What biaxial strain in the (001) plane gives TiRh (P4/mmm) the wanted in-plane stress

Aim of these runs: find the biaxial strain in the (001) plane at which the in-plane stress of TiRh (P4/mmm) comes to 2.3 GPa within 0.4 GPa. Method: PBEsol, program: SIESTA. I can only run the calculations at -2, -1, +1 and +2 %.

Run 1, at -1 %, gives -2.3 GPa. More stretching needs more tensile stress. With the current value too low, that points me to +1 %, and the run there gives 1.0 GPa. From a straight line through the last two runs the target should lie at about +1.8 %. At +2 %, the closest I can use, I get 2.2 GPa. That is inside the tolerance, and I need no further runs.

For reference, here are all the runs, in the order I ran them.

\begin{tabular}{lr}
\hline
strain (\%) & in-plane stress (GPa) \\
\hline
-1 & -2.3 \\
1 & 1.0 \\
2 & 2.2 \\
\hline
\end{tabular}